# Identifying, among crystals of space group P3m1 that contain sulfur, a crystal with a given bulk modulus

To find which of 8 crystals of space group P3m1 that contain sulfur reaches a bulk modulus of 36 GPa to within 1 GPa, candidates were calculated in turn using r2SCAN+D3(BJ) as implemented in VASP.

Values of the volume per atom from earlier calculations are available for all candidates and are given in the table.

```
candidate  volume per atom (Å³)
AlGePS                   21.781
HfPtS4                   20.850
ZrSeS                    24.385
HfTiS4                   20.974
Al4TeSeS2                24.655
In4TeSeS2                29.384
Ga4TeSeS2                24.309
Al4TeSe2S                25.543
```

Earlier results for crystals of space group P3m1 that contain sulfur show that those with a larger volume per atom mostly have a lower bulk modulus, and this trend guided the choice.

1. The first candidate is In4TeSeS2, whose bulk modulus comes out as 26 GPa.
2. The value being too low, the search turns to ZrSeS, which has a smaller volume per atom (24.385 Å³). Its calculated value is 36 GPa.

Its result meets the target of 36 GPa within the tolerance, which identifies it as the crystal sought.